This part of the data set asks at which biaxial strain in the (001) plane the volume per atom of TiN (rock salt) reaches 9.41 Å³, within 0.02 Å³. The answer comes from calculations with PBEsol in Quantum ESPRESSO 7.5. The data set contains runs for -1.5, -0.75, 0, +0.75 and +1.5 %, and for no other settings.

A first run is made at +1.5 %. It gives 9.51 Å³.
The current value is too high, and stretching a crystal usually gives it more volume. The search therefore moves to +0.75 %, which gives 9.40 Å³.
That lies close enough to the target of 9.41 Å³, so no further runs are needed.